At which biaxial strain in the (0001) plane does Ni2CuSn (R3m) reach a density of 9.37 g/cm³, within 0.02 g/cm³? Runs with SevenNet-0 in SevenNet 0.13.0 answer this. The available settings are -2, -1, 0, +1 and +2 %, and no others can be run.

At 0 % the result is 9.30 g/cm³. As stretching a crystal usually lowers its density, a value that is too low calls for a step toward -1 %. That run gives 9.37 g/cm³. That meets the target of 9.37 g/cm³ within tolerance. Search closed after two runs.